Dependence of the in-plane stress of SnO2 (C222_1) on biaxial strain in the (010) plane

The biaxial strain in the (010) plane required for the in-plane stress of SnO2 (C222_1) to reach -0.130 GPa, within a tolerance of 0.020 GPa, is located by a series of PET-OMat-S runs in UPET 0.3.1. No settings other than -1.5, -0.75, +0.75 and +1.5 % were available for the calculations.

At +1.5 %, a value of 0.338 GPa is obtained. +0.75 % was tried next, because the value so far was too high and more stretching needs more tensile stress. It gave 0.160 GPa.

Linear estimation based on the last two runs gives a setting of about -0.47 %. The run at -0.75 %, the closest available, results in -0.038 GPa. The target is estimated at roughly -1.45 % by a straight line through the last two points. The calculation is performed at the nearest available setting, -1.5 %, giving -0.121 GPa. This result is within the tolerance, so the search was concluded.